The question for AlN (rock salt) is at which share of Al replaced by Ga its mean nearest-neighbour distance reaches 2.09 Å, within 0.01 Å. We answer it with PBEsol calculations in ABINIT 10.8.3. Only the settings 0, 25, 50, 75 and 100 % are available for runs.

A first run at 100 % yields 2.11 Å. The first run already used the setting at the end of the range, and its value came out too high. Only settings on one side remain, so the next run used 50 %, which gave 2.07 Å.

From a linear estimate through the last two points, the target lies near 75 %. We ran the closest available setting, 75 %, and obtained 2.09 Å. This is within the tolerance. The search ends at 75 %, with 2.09 Å, after three runs in total.